This search goes through 12 crystals of two elements, calculating one Drude plasma energy at a time with r2SCAN in the unnamed plane-wave code, until one comes within 0.200 eV of 8.833 eV.

We start from the Fermi velocity of each candidate, which earlier calculations have already provided:

| candidate | structure | mean Fermi velocity (×10⁵ m/s) |
|---|---|---|
| VMo | CsCl type | 6.68 |
| InPt3 | Cu3Au type | 4.15 |
| In2Ni | P4/mmm | 7.55 |
| LuAg | CsCl type | 6.54 |
| AgPd | WC type | 6.89 |
| Pd3Mo | I4/mmm | 4.00 |
| TaNb3 | P4/mmm | 5.01 |
| GaCu | P3m1 | 9.25 |
| In2Cu | P4/mmm | 11.97 |
| Ir2B | antifluorite | 6.48 |
| InAg | WC type | 12.17 |
| Sc2C | CdI2 type | 2.23 |

Among crystals of two elements, earlier results suggest that the Drude plasma energy is mostly higher when the Fermi velocity is higher. The search makes use of this trend. A first calculation for AgPd gives 6.437 eV. The value falls short of the target, so we go to a higher Fermi velocity. For GaCu (Fermi velocity 9.25 ×10⁵ m/s), the result is 8.843 eV. This crystal is the one we were looking for, so the search ends after two runs.